The question was which of 10 crystals that contain molybdenum would reach a Fermi velocity of 6.41 ×10⁵ m/s, to within 0.20 ×10⁵ m/s. To answer it, the Fermi velocity was calculated for one candidate after another with TPSS, using Quantum ESPRESSO. All crystals had first been relaxed with r2SCAN, and these structures were then used for the calculations.

Before the search began, the mean atomic mass of each candidate was known. It is given below.

| candidate | structure | mean atomic mass (u) |
|---|---|---|
| TiRu2Mo | P4/mmm | 86.5 |
| NbMo | CsCl type | 94.4 |
| HfMoCN | P3m1 | 75.1 |
| TaMo3 | Cu3Au type | 117.2 |
| ZrMoCN | P3m1 | 53.3 |
| WMo | R-3m | 139.9 |
| MoP | NiAs type | 63.5 |
| NbMo | Cmmm | 94.4 |
| TiMoCN | P3m1 | 42.5 |
| NbMo | R-3m | 94.4 |

Earlier results showed a trend for crystals that contain molybdenum: those with a higher mean atomic mass mostly had a higher Fermi velocity. This guided which candidate was tried.

1. The search began with HfMoCN. Its Fermi velocity came out as 3.12 ×10⁵ m/s.
2. Because the result was too low, the search turned to a higher mean atomic mass. TaMo3, with a mean atomic mass of 117.2 u, gave 3.33 ×10⁵ m/s.
3. Since the result was below the target, I moved to a higher mean atomic mass and took WMo (R-3m) (139.9 u). This gave 6.79 ×10⁵ m/s.

After three runs, the search ended without a match. Based on the results so far and the rule that guided the search, the wanted crystal should have had a mean atomic mass between 117.2 u and 139.9 u, but none of the untried candidates fell in that range. The closest result was that of WMo (R-3m), at 6.79 ×10⁵ m/s.